## Search over biaxial strain in the (0001) plane for the target density of states near the Fermi level of Zr2AgC (P6_3/mmc)

The question is which biaxial strain in the (0001) plane gives Zr2AgC (P6_3/mmc) a density of states near the Fermi level of 0.801 states/eV per atom, within 0.005 states/eV per atom. It was answered by calculations with PBEsol in VASP 6.6.1. Bear in mind that we can only look at -1, -0.5, 0, +0.5 and +1 %, since those are the settings for which runs can be done here.

The search begins at 0 %, which gives 0.814 states/eV per atom. The result lies above the target. To learn which way to move, a second run was made at +0.5 %, and it gives 0.844 states/eV per atom. Since the value moved away from the target, the next run was made at −0.5 %, on the other side. The result is 0.787 states/eV per atom. Here the available settings are simply too coarse. The target of 0.801 states/eV per atom falls between neighbouring settings −0.5 % and 0 %, and neither result is within the tolerance. Interpolating in a straight line gives about −0.24 %. The closest actual result is 0.814 states/eV per atom, for 0 %.

Each run discussed above appears in the table below, in the order it was performed.

| strain (%) | DOS within 0.2 eV of the Fermi level (states/eV per atom) |
|---|---|
| 0 | 0.814 |
| 0.5 | 0.844 |
| −0.5 | 0.787 |